The question is which of 9 crystals that contain selenium has a minimum direct gap of 0.305 eV, within 0.030 eV. The minimum direct gap is calculated with WC in Quantum ESPRESSO, one candidate at a time. Before the calculations, the structures were relaxed with PBEsol.

The candidates are listed below together with their known mean atomic masses.

| candidate | structure | mean atomic mass (u) |
|---|---|---|
| Li2TaVSe6 | R3 | 72.0 |
| HgPb4SeS4 | Cm | 123.7 |
| NaLiAs2Se4 | Cm | 62.0 |
| Mg2AlAgSe4 | I-42m | 62.4 |
| ZnCd2SeS2 | P3m1 | 72.2 |
| Zn4TeSe2S | P-42m | 72.4 |
| Pb3Te2Se | I4/mmm | 159.3 |
| Pb5Se2S3 | R-3m | 129.0 |
| Tl3AsSe3 | R3m | 132.1 |

Among crystals that contain selenium, a higher mean atomic mass has in earlier results mostly gone with a smaller minimum direct gap, which served as a guide in choosing the next candidate.

For NaLiAs2Se4, the first crystal calculated, the minimum direct gap is 0.577 eV.

Too high a value calls for a higher mean atomic mass, so Zn4TeSe2S, with 72.4 u, follows and gives 0.953 eV.

The outcome for Zn4TeSe2S runs counter to the expected trend, so the mean atomic mass cannot be the sole guide. Since the value exceeds the target, the next candidate is HgPb4SeS4, whose mean atomic mass is higher at 123.7 u. Its result is 0.808 eV.

The value being too high, the search turns to Pb3Te2Se, which has a higher mean atomic mass (159.3 u). Its calculated value is 0.286 eV.

Its result meets the target of 0.305 eV within the tolerance, which identifies it as the crystal sought.